The Debye temperature of 13 crystals that contain tin is computed candidate by candidate at the PBEsol level in VASP until a value of 145 K within 20 K is obtained.

For every candidate, the mean atomic mass is already available and is listed below.

\begin{tabular}{lr}
\hline
candidate & mean atomic mass (u) \\
\hline
CdSnSb2 (P3m1) & 119 \\
Si4SnC5 (I-4m2) & 29 \\
AgPd2Sn (P4/mmm) & 110 \\
BaNaNbSnO6 (F-43m) & 47 \\
SnO2 (Pa-3) & 50 \\
MgAuSn (half-Heusler) & 113 \\
CaSnO3 (cubic perovskite) & 41 \\
Na2SnO3 (Cmcm) & 35 \\
Na2SnAs2S6 (P-3) & 46 \\
CuPdSn2 (P-3m1) & 102 \\
HfSiGeSnO8 (I-4m2) & 44 \\
SnSe2 (Pbca) & 92 \\
SnSiO4 (Pnc2) & 35 \\
\hline
\end{tabular}

In previous results for crystals that contain tin, the mean atomic mass and the Debye temperature tend to move in opposite directions, so a higher mean atomic mass is taken to indicate a lower Debye temperature when candidates are selected.

A value of 566 K is obtained for BaNaNbSnO6, the first candidate. As the result is too high, AgPd2Sn is calculated next, its mean atomic mass of 110 u being higher. It yields 251 K. The value exceeds the target, so a candidate with a higher mean atomic mass is chosen. For CdSnSb2 (119 u), 143 K is obtained. The target of 145 K is thus met by this crystal, and no further candidates were examined.